Runs with PBEsol in VASP are used to find the biaxial strain in the (0001) plane at which the mean nearest-neighbour distance of Al2O3 (R-3c) equals 1.852 Å within 0.002 Å. Calculations are available only at the following settings: -2, -1, 0, +1 and +2 %.

The first run, at 0 %, gives 1.862 Å. The value so far is too high. Since stretching a crystal usually moves its atoms apart, the next run moves to -2 %, which gives 1.840 Å.

From the last two runs, a linear estimate gives about -0.9 %. The closest available setting, -1 %, yields 1.851 Å. The search is complete, since the result now meets the target of 1.852 Å within the tolerance. It used three runs.